# Finding the biaxial strain in the (001) plane that brings Zr2HfTiO8 (I-4) to a chosen mean nearest-neighbour distance

To find where the mean nearest-neighbour distance of Zr2HfTiO8 (I-4) comes to 1.9966 Å, within 0.0010 Å, we vary the biaxial strain in the (001) plane and calculate each setting with PBEsol in GPAW 26.7.0. Only the settings 0, +1, +2 and +3 % are available for calculation.

Starting at 0 %, we get 1.9752 Å. The current value is too low. It is known that stretching a crystal usually moves its atoms apart, so the search shifts to +2 % and finds 1.9902 Å. Fitting a straight line to the last two runs, we expect the target at about +2.9 %. The run at +3 %, the nearest setting, returns 1.9965 Å. That meets the target of 1.9966 Å within the tolerance, so no further runs are needed.